The aim of this series is to determine at which strain along [0001] under uniaxial stress the mean nearest-neighbour distance of NiO (R-3m) reaches 2.0927 Å, within 0.0008 Å. Calculations with rigid-ion Morse in LAMMPS are used to answer this. Only the settings -2.4, -1.2, 0, +1.2 and +2.4 % are open to calculation in the present work.

The initial run was made at 0 % and produced 2.0948 Å.

The value obtained so far is too high. Since stretching a crystal usually moves its atoms apart, the next run was made at -1.2 %, which gives 2.0908 Å.

No setting meets the tolerance. The neighbouring settings -1.2 % and 0 % give results on either side of the target of 2.0927 Å, but neither lies close enough to it. The closer of the two is -1.2 %, at 2.0908 Å. Linear interpolation between the two results places the target at approximately -0.6 %.